This search looked for a crystal among 11 crystals that contain bismuth whose band gap was 2.84 eV to within 0.20 eV. Each candidate was calculated separately with SCAN in GPAW 26.7.0. Before these calculations, the structures had been relaxed with r2SCAN. For each candidate, the mean atomic mass was known beforehand:

| candidate | mean atomic mass (u) |
|---|---|
| Ba2Bi (I4/mmm) | 161 |
| Li6BiSb (P4/mmm) | 47 |
| SrBi2O6 (P-31m) | 67 |
| Li3Bi (Fm-3m) | 57 |
| RbBiF4 (R-3m) | 62 |
| Co2Pd2BiSbAs2 (Pmm2) | 101 |
| Ba4BiSb (P4/mmm) | 147 |
| LuPtBi (half-Heusler) | 193 |
| BiBr3 (P6_3/m) | 112 |
| NbRuBi (half-Heusler) | 134 |
| KBiF4 (R-3m) | 54 |

Earlier results for crystals that contain bismuth showed that those with a higher mean atomic mass mostly had a smaller band gap. This guided the choice of candidates.

The first candidate was LuPtBi, with a band gap of 0.00 eV. The result was below the target, so the next candidate had a lower mean atomic mass. This was BiBr3 (112 u), which gave 2.86 eV. This crystal was within the tolerance of the target, and the search ended after two runs.